## Exercise: tuning the change in volume per atom of FeSi (P2_13) through the pressure

Our target is a change in volume per atom of -5.99 % for FeSi (P2_13), with a tolerance of 0.20 %. The quantity to vary is the pressure. Calculations are done with PET-OMAD-S in UPET. Only the settings 4, 8, 12 and 16 GPa are available for the calculations.

Step 1: run at 4 GPa. The value is -1.78 %. The first setting lies at the end of the range. Its value is too high. So the search continues on the one side that is left, with 12 GPa. This gives -4.81 %. A straight line through the last two runs reaches the target at about 15.1 GPa. The nearest available setting is 16 GPa. It gives -6.13 %. The result agrees with the target -5.99 % within the tolerance. We stop after three runs.

The next table summarizes the runs described so far. They are listed in the order in which they were carried out.

```
pressure (GPa)  change in volume (%)
4                              -1.78
12                             -4.81
16                             -6.13
```